# Density of AlGa5N6 (P31m) as a function of biaxial strain in the (0001) plane

At which biaxial strain in the (0001) plane does the density of AlGa5N6 (P31m) reach 5.66 g/cm³, within 0.02 g/cm³? PBEsol calculations in Quantum ESPRESSO 7.5 are used to find out. Runs are restricted to 0, +1.5, +3 and +4.5 %, with no intermediate settings possible.

A first calculation at +4.5 % returns 5.31 g/cm³.

The search moves to +3 %, because the value is too low and stretching a crystal usually lowers its density. The result there is 5.42 g/cm³.

The last two runs, joined by a straight line, point to about −0.3 %. At 0 %, the nearest setting available, the result is 5.66 g/cm³.

The search ends at 0 %, which gives 5.66 g/cm³ and so meets the target.